Which biaxial strain in the (0001) plane gives MgCdS2 (R3m) the volume per atom we want?

Using AM05 in SIESTA, I look for the biaxial strain in the (0001) plane at which the volume per atom of MgCdS2 (R3m) equals 24.72 Å³, within 0.02 Å³. Keep in mind that the calculations cover just 0, +0.5, +1 and +1.5 %. Values in between were not computed.

I start at 0 % and get 24.31 Å³. The value so far is too low. Since stretching a crystal usually gives it more volume, I know which side to search on, and I try +1 % next. It gives 24.58 Å³. By a straight line through the two most recent points, the target lies at about +1.52 %. At +1.5 %, the closest setting I can use, I get 24.72 Å³. That is within the tolerance, which ends the search.

For reference, I collect every run from the steps above in the following table, in the order in which they were made.

```
strain (%)  volume per atom (Å³)
0                          24.31
1                          24.58
1.5                        24.72
```